Which of 10 crystals that contain cadmium has a mean nearest-neighbour distance of 1.95 Å, within 0.04 Å? We calculate the mean nearest-neighbour distance one candidate at a time with PBE in ABINIT 10.8.3. We already have the mean atomic mass for each crystal, listed below.

| candidate | structure | mean atomic mass (u) |
|---|---|---|
| MgCd2Te3 | P6_3mc | 105 |
| ZnCd3S4 | P-43m | 66 |
| CaCdCo4O8 | F-43m | 37 |
| Cd4SeS3 | Amm2 | 78 |
| CdZnS2 | P-4m2 | 60 |
| CdSiN2 | P-6m2 | 42 |
| BaCd2Sb2 | P-3m1 | 121 |
| MgCdC2O6 | R-3 | 26 |
| Al2Cd | I4/mmm | 55 |
| ZnCd3Se4 | P-43m | 90 |

Earlier results for crystals that contain cadmium show that a higher mean atomic mass mostly goes with a larger mean nearest-neighbour distance. This guides the choice.

We calculate Al2Cd first and get 2.89 Å. Above target. MgCdC2O6 has a lower mean atomic mass, 26 u, and gives 1.48 Å. A line through the last two points suggests a mean atomic mass of roughly 36 u. Among those left, CaCdCo4O8 is closest at 37 u and gives 1.97 Å. This crystal fits, and the search is done after three runs.